Searching crystals of space group Cmmm that contain fluorine for a target band gap

Among 13 crystals of space group Cmmm that contain fluorine, we seek one with a band gap of 2.5 eV within 0.2 eV. The calculations use PBE as implemented in CP2K, one candidate at a time.

Known values of the mean nearest-neighbour distance, from earlier calculations, are listed for each candidate in the table.

| candidate | mean nearest-neighbour distance (Å) |
|---|---|
| Ca3ZnF8 | 2.169 |
| Cd2SnF6 | 2.418 |
| CaCdF4 | 2.263 |
| CuBiF4 | 2.145 |
| Sc2BiF9 | 2.063 |
| LaSc2F9 | 2.071 |
| CaZnF4 | 2.098 |
| MgHgF4 | 2.097 |
| LuSc2F9 | 2.044 |
| YSc2F9 | 2.048 |
| CuAsF4 | 2.122 |
| Sr2OF2 | 2.489 |
| Sc2InF9 | 2.038 |

In earlier results for crystals of space group Cmmm that contain fluorine, a larger mean nearest-neighbour distance usually accompanies a smaller band gap. Candidates are chosen with this in mind.

Our first candidate, Ca3ZnF8, yields 5.5 eV. The value lies above the target, so we move to a larger mean nearest-neighbour distance. Cd2SnF6 has 2.418 Å and gives 2.2 eV. The result undershoots. A smaller mean nearest-neighbour distance should help, so we take CaCdF4 (2.263 Å). It returns 4.4 eV. A total of three runs did not yield the wanted crystal. The search rule, together with these results, points to a mean nearest-neighbour distance between 2.263 Å and 2.418 Å. None of the untried candidates has a mean nearest-neighbour distance within these bounds. The result closest to the target was that of Cd2SnF6, at 2.2 eV.